Among 8 crystals that contain barium, we look for one that reaches a band gap of 2.06 eV, within 0.20 eV, calculating each candidate with HSE06 in the unnamed plane-wave code. Before these calculations, the crystal structures were relaxed with r2SCAN. For every candidate, we already know the mean atomic mass, listed here:

\begin{tabular}{lrr}
\hline
candidate & structure & mean atomic mass (u) \\
\hline
BaPt4Si4 & I4/m & 114.44 \\
Ba2ZrO4 & I4/mmm & 61.41 \\
BaCaW2S8 & I-4 & 66.80 \\
Ba3Zr2O7 & I4/mmm & 58.87 \\
BaPdAs & P-6m2 & 106.22 \\
BaMgSi & P4/nmm & 63.24 \\
Ba2IrO4 & I4/mmm & 75.84 \\
Ba2TiSiO6 & Fm-3m & 44.66 \\
\hline
\end{tabular}

To choose among the candidates, the search uses what earlier results show for crystals that contain barium, namely that a higher mean atomic mass mostly comes with a smaller band gap.

The first candidate, BaPdAs, gives 0.00 eV. Since the value is too low, we choose BaCaW2S8, with a lower mean atomic mass of 66.80 u. The calculation gives 1.98 eV. This value meets the target of 2.06 eV, so the search has found its crystal.